We search for the strain along [110] under uniaxial stress that brings the density of states near the Fermi level of Co3Ni3PtW (P-4m2) to 0.820 states/eV per atom, within 0.004 states/eV per atom, using r2SCAN calculations in VASP. Calculations are available only at -2, -1, 0, +1 and +2 %.

Starting at 0 %, the result is 0.782 states/eV per atom. Since the value is too low and one point gives no direction, -1 % is tried next, giving 0.802 states/eV per atom. Fitting a straight line to the last two runs puts the target near -1.9 %. At -2 %, the nearest available setting, the result is 0.820 states/eV per atom. This is within tolerance of the target, 0.820 states/eV per atom, and the search ends after three runs.